LaC2 (I4/mmm): adjusting biaxial strain in the (001) plane to reach a required density

We seek the biaxial strain in the (001) plane for which the calculated density of LaC2 (I4/mmm) equals 5.047 g/cm³ within 0.020 g/cm³. All runs use PET-OMat-S in UPET 0.3.1. Calculations are available only at the following settings: -1.2, 0, +1.2 and +2.4 %.

At 0 %, the starting point, the result is 5.274 g/cm³.

The value so far is too high. Since stretching a crystal usually lowers its density, the next setting is +2.4 %, which gives 5.048 g/cm³. This is within the tolerance, so the search ends.